Among 10 crystals that contain nitrogen, we are looking for one with a band gap of 1.8 eV, within 0.2 eV. We compute the band gap for one crystal after another, using PBE0@PBE in GPAW 26.7.0. The geometry of each crystal comes from an earlier relaxation with PBEsol. For every candidate we already know the mean atomic mass, listed below.

| candidate | structure | mean atomic mass (u) |
|---|---|---|
| Si3N4 | I-43d | 20.0 |
| In4Br3N3 | Cm | 74.1 |
| YAl2InN4 | I-4 | 39.2 |
| GaAlN2 | Pna2_1 | 31.2 |
| SiGeSnN4 | Pm | 39.4 |
| AlBN2 | P3m1 | 16.5 |
| MgGeN2 | P3m1 | 31.2 |
| GaInN2 | R3m | 53.1 |
| Mg2CdC3N6 | C2/m | 23.4 |
| Al2InN3 | P3m1 | 35.1 |

We can use a trend from earlier results: among crystals that contain nitrogen, when the mean atomic mass goes up, the band gap mostly goes down. So when the band gap should be smaller, we pick a candidate whose mean atomic mass is higher. We start with In4Br3N3, and its band gap comes out as 0.7 eV. This is below the target. The next crystal is SiGeSnN4, whose mean atomic mass of 39.4 u is lower. It gives 3.6 eV. The result exceeds the target. The next choice, GaInN2, has a higher mean atomic mass of 53.1 u and gives 1.8 eV. So this crystal is the one we wanted, and we are done.